This report covers a search for the biaxial strain in the (001) plane that gives W3Mo (Fm-3m) a strain normal to the plane of −1.5 % within 0.1 %, based on optB88-vdW calculations in CP2K 2026.2. The available settings are limited to -2, -1, +1 and +2 %, and no runs are possible in between.

The initial calculation is made at +1 % and returns −0.7 %. Status: the value is too high. It is known that a crystal that is stretched in a plane usually gets thinner across it. Setting +2 % lies on the side this indicates, and its result is −1.4 %. The search ends here, since the result is close enough to the target. Total: two runs.